Crystals of four elements screened by maximum zone-centre phonon frequency without LO shift

This search looked among 12 crystals of four elements for one with a maximum zone-centre phonon frequency without LO shift of 305.5 cm⁻¹, within 20.0 cm⁻¹. Candidates were calculated one after another using PBEsol in the unnamed code.

The volume per atom of each candidate was known from earlier calculations and is listed below.

| candidate | structure | volume per atom (Å³) |
|---|---|---|
| MgZr2IN3 | P4/mmm | 15.169 |
| TaAlNiRu | P4mm | 13.758 |
| BaSrZr2O6 | R3m | 14.386 |
| YNbPb2O6 | Fm-3m | 14.449 |
| K2ZrSb2S6 | P-3 | 26.486 |
| Al5AsP3N | Imm2 | 18.297 |
| ZrMo2CN2 | Imm2 | 10.827 |
| ScAlGa2O6 | R3 | 9.824 |
| RbGe2AsBr2 | P-6m2 | 27.214 |
| Ga3CuP2Se2 | P-4m2 | 20.772 |
| MgHfTa2O8 | P2 | 11.514 |
| Ta2VCN2 | Pm | 10.689 |

The choice of the next candidate was guided by earlier results for crystals of four elements: in these, a larger volume per atom was mostly found together with a lower maximum zone-centre phonon frequency without LO shift.

ZrMo2CN2 was taken as the first candidate. Its maximum zone-centre phonon frequency without LO shift was 670.6 cm⁻¹.

Since the value was too high, Ga3CuP2Se2 was calculated next, as its volume per atom of 20.772 Å³ was larger. The result was 363.9 cm⁻¹.

To bring the value down, a larger volume per atom was needed. K2ZrSb2S6, with a volume per atom of 26.486 Å³, came next and gave 312.5 cm⁻¹.

This was the crystal that had been looked for, and the search ended after three runs.